Which of these 15 films with (100) faces that contain oxygen reaches an ionisation energy of 3.364 eV (within 0.100 eV)? We check one candidate after another with PBEsol calculations in CP2K. The crystal structures had been relaxed with PBE before these calculations. Earlier calculations give the band gap for each candidate:

```json
[
  {"candidate": "TaVO5(100)", "crystal structure": "Pmn2_1", "film": "5.6 Å", "band gap (eV)": 1.5},
  {"candidate": "Sr2TiSnO6(100)", "crystal structure": "I4/m", "film": "5.7 Å", "band gap (eV)": 2.9},
  {"candidate": "LaCuSeO(100)", "crystal structure": "P4/nmm", "film": "6.1 Å", "band gap (eV)": 1.0},
  {"candidate": "ZrHfO4(100)", "crystal structure": "P2_1", "film": "15.3 Å", "band gap (eV)": 3.5},
  {"candidate": "NaTaO3(100)", "crystal structure": "Cmcm", "film": "14.4 Å", "band gap (eV)": 3.7},
  {"candidate": "ZrO2(100)", "crystal structure": "P4_2/nmc", "film": "9.1 Å", "band gap (eV)": 2.9},
  {"candidate": "SiO2(100)", "crystal structure": "I4_1/amd", "film": "3.5 Å", "band gap (eV)": 5.1},
  {"candidate": "PbSbClO2(100)", "crystal structure": "Cmcm", "film": "11.4 Å", "band gap (eV)": 1.7},
  {"candidate": "ScAlO3(100)", "crystal structure": "C2/m", "film": "10.6 Å", "band gap (eV)": 2.8},
  {"candidate": "BaSrZrHfO6(100)", "crystal structure": "I-4", "film": "11.7 Å", "band gap (eV)": 3.6},
  {"candidate": "Mg5ZnO6(100)", "crystal structure": "C2/m", "film": "6.4 Å", "band gap (eV)": 2.9},
  {"candidate": "MgSiO3(100)", "crystal structure": "C2/m", "film": "12.6 Å", "band gap (eV)": 4.3},
  {"candidate": "MgCu2O3(100)", "crystal structure": "Pmmn", "film": "8.1 Å", "band gap (eV)": 0.1},
  {"candidate": "InBiO3(100)", "crystal structure": "Pnma", "film": "12.2 Å", "band gap (eV)": 1.8},
  {"candidate": "YNbO4(100)", "crystal structure": "P2_1", "film": "10.4 Å", "band gap (eV)": 2.9}
]
```

To choose among the candidates, we lean on earlier results for films with (100) faces that contain oxygen. In those, a larger band gap mostly came with a higher ionisation energy.

The first candidate is Mg5ZnO6(100), and its ionisation energy comes out as 5.204 eV. That is too high, so we pick a crystal with a smaller band gap next: LaCuSeO(100), whose band gap is 1.0 eV. It gives 3.334 eV. This crystal meets the target of 3.364 eV within the tolerance, and the search ends.